## Identification of a crystal of prescribed net spin moment per atom among crystals of three elements

The task is to find, among 8 crystals of three elements, one whose net spin moment per atom equals 0.74 μB within 0.02 μB. Each candidate is calculated in turn with VASP at the r2SCAN-L level. Earlier calculations have given the density of states near the Fermi level for every candidate. These values are collected below.

```
candidate  structure  DOS within 0.2 eV of the Fermi level (states/eV per atom)
FeNiPt2       P4/mmm                                                       0.79
CaMnO2        P4/mmm                                                       0.23
Co6PdRu         Pmm2                                                       1.00
CrCo2Ge      Heusler                                                       0.51
CaCrO2        P4/mmm                                                       0.52
Co6NiPd         Pmm2                                                       0.91
CaNiO2        P4/mmm                                                       0.52
Co2ReGe      Heusler                                                       0.86
```

Among crystals of three elements, those with a higher density of states near the Fermi level have mostly been found to have a larger net spin moment per atom as well. The choice is guided accordingly.

Starting with Co6PdRu, the result is 1.36 μB. The value exceeds the target. Next, CaCrO2 is chosen for its lower density of states near the Fermi level (0.52 states/eV per atom), and 0.75 μB is obtained. This crystal is accordingly taken as the one that was looked for, and no further crystals are examined.